Calculations with r2SCAN+D3(BJ) in the unnamed code were used to determine at which pressure the band gap of C11F7 (C2/m) comes to 2.27 eV, within 0.01 eV. Runs are available at 0, 2, 4 and 8 GPa and at no other settings, which means the setting in question can only be one of these.

The first run, at 0 GPa, gives 2.35 eV. With the first run placed at an extreme setting and its result too high, the remaining choices all lay on one side of it. The search therefore continued with 4 GPa, and the result there was 2.22 eV. A straight line through the last two runs reaches the target at about 2.5 GPa, so the nearest available setting, 2 GPa, is taken next and gives 2.26 eV. Since the value is within the tolerance, the search ends at this run, having used three runs in total.